Search over pressure for a target lattice parameter c of ZnGeN2 (P-6m2)

Calculations with vdW-DF-cx in VASP 6.6.1 were used to find at which pressure the lattice parameter c of ZnGeN2 (P-6m2) came to 5.2497 Å, within 0.0060 Å. The calculations could be set up only at the following settings: 0, 0.5, 1 and 1.5 GPa.

The search began at 0 GPa, which gave 5.3270 Å.

At this point the result was too high. It is known that pressure usually shortens the lattice parameters, so the search moved to 1 GPa. This gave 5.2519 Å.

The result matched the target of 5.2497 Å within the tolerance, and no further runs were made.